# Search over biaxial strain in the (001) plane for the wanted density of CsPbBr3 (Pnma)

The question for CsPbBr3 (Pnma) is at which biaxial strain in the (001) plane its density reaches 5.303 g/cm³, within 0.010 g/cm³. We are answering it with PBEsol calculations in Quantum ESPRESSO 7.5. Only -2.4, -1.2, 0, +1.2 and +2.4 % are open to us as settings for the runs.

At -2.4 %, the starting point, the result is 5.405 g/cm³.

So far the result is too high. Since stretching a crystal usually lowers its density, we moved to -1.2 % next, and that gave 5.333 g/cm³.

That step went the right way but not far enough, so we moved on to +1.2 %. It gives 5.191 g/cm³.

The results at -1.2 % and +1.2 % bracket the target, so we tried 0 % in the middle ground and got 5.260 g/cm³.

Between the neighbouring settings -1.2 % and 0 % lies the target of 5.303 g/cm³, and neither result lands within the tolerance. The nearest is -1.2 % at 5.333 g/cm³. For reference, a straight line through both results hits 5.303 g/cm³ at about -0.7 %.